Choosing the biaxial strain in the (11-20) plane that gives Nb5Si3 (P6_3/mcm) a target density

Here is a search problem. For Nb5Si3 (P6_3/mcm), at which biaxial strain in the (11-20) plane does the density come to 7.219 g/cm³ within 0.010 g/cm³? The runs use PET-MAD-S 1.6 in UPET 0.3.1. Only the settings -3, -2, -1 and 0 % are open to us, so we work with these.

The first run, at 0 %, gives 7.035 g/cm³. The current value is too low, and stretching a crystal usually lowers its density. Both together point to −2 % as the next setting. Running it gives 7.223 g/cm³. We are within the tolerance now, and the search stops.